**Selecting among crystals that contain fluorine by transverse speed of sound**

Task: find which of 15 crystals that contain fluorine has a transverse speed of sound of 2.32 km/s, within 0.06 km/s. Transverse speed of sound is calculated one candidate at a time with SevenNet-0 in SevenNet.

Candidates and their mean atomic mass, known beforehand:

```
candidate	structure	mean atomic mass (u)
SrPb2F6	P-3m1	68
Cu2PF	P-4m2	44
ScHgF4	R-3m	54
BaPbF6	R-3m	57
Ge2OF5	C2/m	32
CsTlF3	cubic perovskite	79
KPdF3	cubic perovskite	41
MgZnIn4N4F4	F-43m	49
LiZnF3	Pnma	26
NaYF4	R-3m	31
CsRbGeF6	F-43m	45
Fe2TeSO8F2	C2	31
Cs2ClF	R-3m	80
SmYO2F2	R3m	52
Ba3Mg2HgB3O9F3	R3	43
```

Among crystals that contain fluorine, a higher mean atomic mass has mostly gone with a lower transverse speed of sound in earlier results. The search uses this to choose candidates. Candidate one, Cu2PF, yields 1.74 km/s. The result is below target. Next is NaYF4, with a lower mean atomic mass of 31 u, giving 2.81 km/s. A straight-line estimate gives a mean atomic mass of about 37 u. Of the remaining candidates, KPdF3 at 41 u is nearest. Result: 2.03 km/s. From a straight line through the last two points, the target lies at a mean atomic mass of roughly 37 u. Ge2OF5, with 32 u, comes closest and gives 2.31 km/s. The target is met within the tolerance, and this crystal ends the search.